### How the biaxial strain in the (0001) plane can be chosen to give ZrHf3Nb2N6 (P3m1) a required volume per atom

This section shows how the biaxial strain in the (0001) plane needed for a volume per atom of 11.613 Å³ in ZrHf3Nb2N6 (P3m1) can be found by calculation. We accept a deviation of 0.020 Å³ and use r2SCAN in VASP. The available settings are limited to -1.2, 0, +1.2 and +2.4 %, and the answer must be sought among these.

Our starting point is 0 %, which gives 11.345 Å³. Our result is too low, and we use what is known to decide the next step. As stretching a crystal usually gives it more volume, the appropriate setting is +1.2 %. With it we obtain 11.491 Å³. The last two runs define a straight line, which crosses the target at approximately +2.2 %. At the nearest available setting, +2.4 %, we obtain 11.620 Å³. The result meets the target of 11.613 Å³ within the tolerance, and no further runs are needed.